You wanted to know what biaxial strain in the (001) plane brings the mean nearest-neighbour distance of WMoO6 (Amm2) to 1.8218 Å, give or take 0.0020 Å. I ran vdW-DF-C09 calculations in SIESTA to find out. Bear in mind that the only settings available for runs are -1.5, 0, +1.5 and +3 %.

A first calculation at 0 % came out at 1.8123 Å. So far the value had come out too low. As stretching a crystal usually moves its atoms apart, the sensible next step was +1.5 %, and that run gave 1.8231 Å.

That falls within the tolerance, so no further runs were needed. Interpolating between the runs, exactly 1.8218 Å would be reached at about +1.32 %.